The question for MgZnW2O8 (P2) is this: at which biaxial strain in the (001) plane does its electronic permittivity come to 4.65, within 0.01? Calculations with PBE in VASP will tell us. In answering this, we are restricted to the settings at which a run can be made, namely 0, +1, +2 and +3 %.

We begin at 0 %, where the calculation yields 4.81. A value that is too high at an end of the range tells us which way to go, since settings exist on one side only. The next step is +2 %, and this run gives 4.71. If we draw a straight line through the last two results, it meets the target at roughly +3.2 %. We therefore run at +3 %, the closest setting available, and obtain 4.65. Since this is within the tolerance of the target, the search ends at this point.